The aim is to locate the biaxial strain in the (0001) plane for which Sc4Al2CuIr (R-3m) has a volume per atom of 18.352 Å³, accurate to 0.030 Å³, and GPAW calculations at the PBE level serve this purpose. Because runs can be performed only at -1, -0.5, 0, +0.5 and +1 %, the discussion that follows is confined to these settings.

The first run, at 0 %, gives 18.213 Å³. The result so far was too low, and since stretching a crystal usually gives it more volume, the next run used +1 %, which gave 18.491 Å³. On a linear estimate the target lies at about +0.50 %, and at +0.5 %, the nearest setting available, one obtains 18.351 Å³. This value is within the tolerance of the target, so no further runs were needed, and the search was complete after three runs.

Each of the calculations discussed above is listed in the table that follows, in the order in which it was run.

```
strain (%),volume per atom (Å³)
0,18.213
1,18.491
0.5,18.351
```